**Finding the biaxial strain in the (001) plane at which ZrCo2Si2 (I4/mmm) reaches a given strain normal to the plane**

We want to find the biaxial strain in the (001) plane that brings the strain normal to the plane of ZrCo2Si2 (I4/mmm) to 0.729 %, with a tolerance of 0.200 %, using PBE calculations in VASP 6.6.1. The setting cannot be varied freely here, because results can be obtained at -2, -1, +1 and +2 % and at no other values.

Starting at +2 %, we find -1.563 %.

At this stage the value is too low. It is known that a crystal that is stretched in a plane usually gets thinner across it, and so the setting -1 % should bring the value closer to the target. The run gives 0.743 %.

This is within the tolerance of the target, so the search ends here.